### Setting strain along a shortest lattice vector under uniaxial stress for a target ionisation energy in MoS2 (single layer)

Which strain along a shortest lattice vector under uniaxial stress gives MoS2 (single layer) an ionisation energy of 6.132 eV? The tolerance is 0.006 eV. Runs with r2SCAN in VASP 6.6.1 settle this. Each run must use one of the settings -1.5, 0, +1.5 and +3 %.

A first calculation at 0 % yields 6.088 eV. The target is higher. With one run only, the way to go is unclear. The next run is at +1.5 %. It gives 6.048 eV. A straight line through the two latest points reaches the target at roughly -1.6 %. The setting -1.5 % comes closest. The run there gives 6.134 eV. This value counts as a match for the target of 6.132 eV. The search ends here.

Table of runs, in order of calculation:

```json
[
  {"strain (%)": 0, "ionisation energy (eV)": 6.088},
  {"strain (%)": 1.5, "ionisation energy (eV)": 6.048},
  {"strain (%)": -1.5, "ionisation energy (eV)": 6.134}
]
```